The target is a band gap of 4.389 eV for TiSi2O6 (C222), within 0.010 eV. To find the pressure that gives it, runs with PBEsol in GPAW 26.7.0 were made. For this search, the permitted settings are 0, 2, 4 and 6 GPa and no others.

At 0 GPa, the first run gives 4.218 eV.

A value that is too low, from a first run at an extreme setting, leaves settings on one side only. Next in line was 2 GPa, which gave 4.320 eV.

From a linear estimate through the last two runs, the target lies at about 3.4 GPa. The closest setting, 4 GPa, gives 4.392 eV.

With this, the search is complete after three runs.